The aim is to find which of 8 crystals of space group P-4m2 that contain carbon has a Fermi velocity of 3.081 ×10⁵ m/s, within 0.090 ×10⁵ m/s. The Fermi velocity is calculated with PBE in VASP 6.6.1, one candidate at a time.

From earlier calculations, the candidates have the following mean nearest-neighbour distances.

```
candidate  mean nearest-neighbour distance (Å)
TaNbC2                                   2.093
TiTaC2                                   2.070
Si2GeC                                   2.081
Mo2GeC                                   2.136
ZrTaC2                                   2.121
PbC3                                     1.867
Ta2GeC                                   2.195
WSiC2                                    1.952
```

Among crystals of space group P-4m2 that contain carbon, a larger mean nearest-neighbour distance has mostly gone with a lower Fermi velocity in earlier results. The search uses this as a guide.

We start with Si2GeC, which gives 4.738 ×10⁵ m/s.

This is too high, so a crystal with a larger mean nearest-neighbour distance is next: Ta2GeC, at 2.195 Å. It gives 3.094 ×10⁵ m/s.

This lies within tolerance, so this crystal is the one sought.